Picking a crystal from crystals of 5 elements by its longitudinal speed of sound

In this example we had 12 crystals of 5 elements and wanted to find one with a longitudinal speed of sound of 6.423 km/s, within 0.200 km/s. We calculated the longitudinal speed of sound with PET-OMat-S in UPET, one candidate at a time. The mean nearest-neighbour distance of each candidate was already known from earlier calculations. We listed these values in the table below.

```json
[
  {"candidate": "Zn3HgTe2SeS (Cm)", "mean nearest-neighbour distance (Å)": 2.511},
  {"candidate": "Mg3ZnSi2Ge2N8 (P1)", "mean nearest-neighbour distance (Å)": 1.863},
  {"candidate": "SrLiAl2InP4 (P-42m)", "mean nearest-neighbour distance (Å)": 2.481},
  {"candidate": "AlGaIn2BSb5 (C2)", "mean nearest-neighbour distance (Å)": 2.556},
  {"candidate": "CdAg2SnTe2Se2 (Aem2)", "mean nearest-neighbour distance (Å)": 2.688},
  {"candidate": "Ag2HgGeTe3Se (Ama2)", "mean nearest-neighbour distance (Å)": 2.645},
  {"candidate": "Al6Co2NiPtRh2 (Imm2)", "mean nearest-neighbour distance (Å)": 2.514},
  {"candidate": "Y2Sc2AlInN6 (Cm)", "mean nearest-neighbour distance (Å)": 2.223},
  {"candidate": "CeYZn2Cu2P4 (Pm)", "mean nearest-neighbour distance (Å)": 2.483},
  {"candidate": "Al2Ga2Sb2AsP (Pm)", "mean nearest-neighbour distance (Å)": 2.496},
  {"candidate": "TiNbAl3NiRu4 (Amm2)", "mean nearest-neighbour distance (Å)": 2.579},
  {"candidate": "ZrHfTiMoO8 (P2)", "mean nearest-neighbour distance (Å)": 2.008}
]
```

We used a trend seen in earlier results for crystals of 5 elements: those with a larger mean nearest-neighbour distance mostly had a lower longitudinal speed of sound. This guided which candidate we picked. We started with Al6Co2NiPtRh2. Its longitudinal speed of sound was 5.428 km/s. The last value was too low, so we looked for a smaller mean nearest-neighbour distance. With 2.481 Å, SrLiAl2InP4 fit, and it gave 4.890 km/s. The calculation for SrLiAl2InP4 moved away from the target. This went against the rule of thumb, so the mean nearest-neighbour distance did not tell the whole story. The search continued. Since the value was too low, the next candidate needed a smaller mean nearest-neighbour distance. We took ZrHfTiMoO8 (2.008 Å), which gave 6.369 km/s. The value lay within the tolerance, so this crystal was the one, and the search was complete after three runs.